### Finding the strain along [010] under uniaxial stress that gives Ba2TaBiO6 (C2/m) a set minimum direct gap

At which strain along [010] under uniaxial stress would the minimum direct gap of Ba2TaBiO6 (C2/m) come to 2.347 eV, within 0.010 eV? We answered this with LDA runs in GPAW 26.7.0. The structures had been relaxed beforehand with HSE06. Runs were possible only at -4.5, -3, -1.5 and 0 %.

Starting at 0 %, we obtained 2.439 eV. Because the first run, at an extreme setting, already gave a value that was too high, the search could only move in one direction. -1.5 % came next and gave 2.342 eV.

This was within the tolerance, and the search ended after two runs. Interpolated between the runs, 2.347 eV itself corresponded to about -1.42 %.